# Sr2HfTiO6 (P4/mmm): band gap against biaxial strain in the (110) plane

Target: a band gap of 2.386 eV for Sr2HfTiO6 (P4/mmm), within 0.020 eV. The biaxial strain in the (110) plane is varied in PBE runs with SIESTA. The only available settings are 0, +1.5, +3 and +4.5 %.

At +4.5 %, the first run gives 2.067 eV. The opening run took the outermost setting and fell short of the target. This leaves a single direction open. Moving to +1.5 % gives 2.266 eV. A straight line through the last two runs reaches the target at about -0.3 %. The nearest available setting, 0 %, gives 2.382 eV. The result is within tolerance, which ends the search after three runs.